### Search for the share of Te replaced by Se that gives WMoTe4 (single layer) a target band gap

At which share of Te replaced by Se does WMoTe4 (single layer) have a band gap of 1.506 eV? A deviation of up to 0.020 eV is accepted. The search uses PBEsol calculations run in VASP. Calculations can be performed at 0, 37.5, 50, 75 and 100 % and at no other setting.

The search starts at 37.5 %. The result is 1.288 eV. The value falls short of the target. One result does not fix the direction. A second run at 0 % yields 1.178 eV. The last step went the wrong way. The next run is at 50 %, on the other side. It gives 1.334 eV. The last step went the right way but not far enough. The next run is at 75 %, further on. It gives 1.442 eV. The last two results define a straight line. It meets the target near 90 %. The next run is at 100 %, the nearest available setting, and gives 1.554 eV. The search ends without a match. The target, 1.506 eV, falls between the results for 75 % and 100 %. These two settings are adjacent. Neither lies within the tolerance. The best result is 1.554 eV, obtained with 100 %. Interpolating linearly gives about 89 %.